Calculations with r2SCAN in VASP are used to find the strain along [010] under uniaxial stress that brings the volume per atom of MgZn4O5 (Imm2) to 11.883 Å³ within 0.005 Å³. Calculations are available only at the following settings: -1.2, 0, +1.2 and +2.4 %.

The starting point is 0 %. The result there is 11.850 Å³. At this stage the result is too low. It is known that stretching a crystal usually gives it more volume. The search therefore moves to +2.4 %, where the value is 11.906 Å³. From a straight line through the previous two points, the target should be reached at roughly +1.4 %. The next run, at +1.2 %, gives 11.881 Å³. This meets the tolerance, and the search is complete after three runs.